The goal is a density of 6.519 g/cm³, within 0.400 g/cm³, among 14 crystals of space group Fmmm. Each candidate is calculated in turn, using PBE in VASP 6.6.1. Known values of mean atomic mass for all candidates:

```
candidate,mean atomic mass (u)
Be2CdS,40.62
Hf3Ta2O,152.23
Cs,132.91
NaB2,14.87
Br,79.90
TeF,73.30
Ga,69.72
Ni3Cu2,60.63
Si2Sb,59.31
MoSi4,41.66
Na,22.99
Ir,192.22
Ti4Ta,74.48
Ti2C,35.91
```

Among crystals of space group Fmmm, a higher mean atomic mass has mostly gone with a higher density in earlier results, and the search uses this as a guide.

A first run on Ti2C yields 3.860 g/cm³. Since the result falls short, the next pick has a higher mean atomic mass: Ni3Cu2 at 60.63 u, yielding 8.918 g/cm³. A straight line through the last two results puts the target at a mean atomic mass of about 48.91 u. Of the candidates left, MoSi4 comes nearest with 41.66 u, and it gives 4.257 g/cm³. The linear estimate from the last two results is a mean atomic mass of about 50.87 u. Si2Sb, with 59.31 u, is nearest among those left and gives 4.659 g/cm³. The search ends without a match. Going by the results so far and the rule that guided the search, the wanted crystal should have a mean atomic mass between 59.31 u and 60.63 u, but none of the untried candidates falls in that range. The closest result came from Si2Sb, at 4.659 g/cm³.